Screening films with (111) faces for a target surface energy

The search is for a crystal among 8 films with (111) faces whose surface energy is 1.59 J/m² within 0.05 J/m². Calculations with PET-OMAD-S in UPET 0.3.1 are done for one candidate at a time. From earlier calculations, mean nearest-neighbour distance is available for every candidate and is given in the table below.

```
candidate   crystal structure    film  mean nearest-neighbour distance (Å)
Al2Pt(111)       antifluorite  13.6 Å                                 2.52
Al2Au(111)       antifluorite   3.5 Å                                 2.51
NaPb3(111)         Cu3Au type   8.4 Å                                 3.36
Ga2Au(111)       antifluorite  14.1 Å                                 2.62
Pt(111)                   fcc   6.9 Å                                 2.77
LaB6(111)               Pm-3m   4.8 Å                                 1.81
CaCl2(111)           fluorite  11.5 Å                                 2.86
HfAl3(111)         Cu3Au type  16.4 Å                                 2.83
```

For films with (111) faces, earlier results show that a larger mean nearest-neighbour distance mostly goes with a lower surface energy. This was used to guide the choice. For HfAl3(111), taken as the first candidate, 1.21 J/m² is obtained. Too low a value is obtained, so the search moves to a smaller mean nearest-neighbour distance. Al2Au(111), at 2.51 Å, gives 0.95 J/m². With Al2Au(111), the value moved away from the target, which the rule of thumb did not predict. Mean nearest-neighbour distance therefore does not account for everything, and more candidates are tried. To bring the result up, LaB6(111) was tried, having a smaller mean nearest-neighbour distance of 1.81 Å. It gives 1.57 J/m². This is therefore the crystal that was being looked for, with the target of 1.59 J/m² met within tolerance.